Which of 13 crystals that contain lead has a Fermi velocity of 2.192 ×10⁵ m/s, within a tolerance of 0.400 ×10⁵ m/s? To answer this, the Fermi velocity of individual candidates is calculated in turn with r2SCAN in GPAW. The crystal structures used in these calculations had previously been relaxed with PBEsol. The table below gives the mean atomic mass of the candidates, known before the search begins.

```
candidate          mean atomic mass (u)
InPb (R-3m)                       161.0
Fe3Pb (Fm-3m)                      93.7
SiPb2 (fluorite)                  147.5
V2GePb (Pmmm)                      95.4
CuPt2Pb (Heusler)                 165.2
Zn2HgPb (F-43m)                   134.6
NaPb (P4/mmm)                     115.1
TaGe2Pb (Pmm2)                    133.4
GeSnPbC (P3m1)                    102.6
LiPb (CsCl type)                  107.1
GeSnPb2 (P3m1)                    151.4
Sc3Pb (I4/mmm)                     85.5
BaPb (Cmcm)                       172.3
```

The choice of candidates draws on earlier results for crystals that contain lead, which indicate that a higher mean atomic mass mostly goes together with a higher Fermi velocity. As the first candidate, LiPb is calculated, yielding a Fermi velocity of 14.998 ×10⁵ m/s. Since the result exceeds the target, the next candidate is chosen with a lower mean atomic mass. This is Sc3Pb, with a mean atomic mass of 85.5 u, and its calculation yields 2.002 ×10⁵ m/s. This crystal is therefore the one that was sought, and the search ends after two runs.